Selecting from crystals of four elements a crystal with a chosen band gap

We now seek, among 10 crystals of four elements, a crystal with a band gap of 0.5 eV, allowing 0.1 eV. The band gap is obtained with LDA in GPAW for one candidate after another. The geometry of each crystal comes from an earlier relaxation with r2SCAN, which is a different method from the one used here.

The mean atomic mass is already known for all candidates. It is listed in the following table.

| candidate | mean atomic mass (u) |
|---|---|
| Zn2Cd2TeS3 (P3m1) | 72.42 |
| Cd2HgTe2Se (P3m1) | 126.60 |
| AlFeBi2O6 (R3) | 59.68 |
| Ge2BiSbS5 (Cm) | 70.70 |
| ZrTiPb2O6 (P4mm) | 64.95 |
| Ni6Ir2Si7Ge (Pm) | 62.86 |
| ZnGa4CdO8 (F-43m) | 41.76 |
| BaHfN2O8 (P-3m1) | 39.32 |
| Cd4TeSeS2 (Cm) | 90.04 |
| Al3Mo3SiGe2 (C2) | 60.24 |

In earlier results for crystals of four elements, the crystals whose mean atomic mass is higher mostly have a band gap that is smaller. This trend guides the choice.

The first candidate is Cd4TeSeS2, whose band gap comes out as 0.2 eV. The value falls short, so we pick Zn2Cd2TeS3, whose mean atomic mass is lower at 72.42 u. It yields 0.1 eV. With Zn2Cd2TeS3 the value moved the wrong way. The mean atomic mass guides the search, but it does not decide everything, and we carry on. To bring the value up, we move to a lower mean atomic mass and take Ni6Ir2Si7Ge, at 62.86 u. The calculation gives 0.0 eV. Against expectation, Ni6Ir2Si7Ge ends up further from the target. The mean atomic mass is a guide, not a law, and the search continues. Since the value is too low, the next candidate is AlFeBi2O6, with a lower mean atomic mass of 59.68 u. Its result is 0.6 eV. Since the result is within the tolerance, the search has found its crystal.